**Screening of crystals of space group Amm2 for a target minimum optical phonon frequency**

Which of 10 crystals of space group Amm2 has a minimum optical phonon frequency of 88.5 cm⁻¹ within 4.0 cm⁻¹? Candidates are calculated one after the other with PET-OMat-S in UPET.

Values of bulk modulus for each candidate, from earlier calculations, are listed below.

```
candidate	bulk modulus (GPa)
AlB3P4	123
Nb2WCN2	332
Zr2Ru3MoSi3	200
AlB3Sb4	74
ZrNbIr2	209
ZrMoH	149
TaNb2WP4	197
Mg6AuSb	41
Ca2ZnPt	44
Zr2VIr3Si3	198
```

Among crystals of space group Amm2, a higher bulk modulus has mostly been found together with a higher minimum optical phonon frequency in earlier results. This trend is used to select candidates.

First run: Zr2VIr3Si3, with a minimum optical phonon frequency of 56.8 cm⁻¹.

The result falls short of the target. The next candidate has a higher bulk modulus: ZrNbIr2 (209 GPa), which gives 89.4 cm⁻¹.

This meets the target of 88.5 cm⁻¹, so the search ends with this crystal after two runs.